At which strain along [010] under uniaxial stress would the uniaxial stress of Al2Ru (Fddd) come to -2.5 GPa, within 0.5 GPa? This was determined by PBEsol calculations in the unnamed code. Runs were possible only at the following settings: -1.5, -0.75, +0.75 and +1.5 %.

Starting at +0.75 %, the calculated value was 2.2 GPa. The current value was too high, and more stretching needs more tensile stress. Accordingly, -1.5 % was chosen as the next setting. Its run gave -4.9 GPa.

The last two runs, joined by a straight line, pointed to about -0.74 %. At -0.75 %, the closest available setting, the result was -2.4 GPa. This value was accepted as within the tolerance, which ended the search.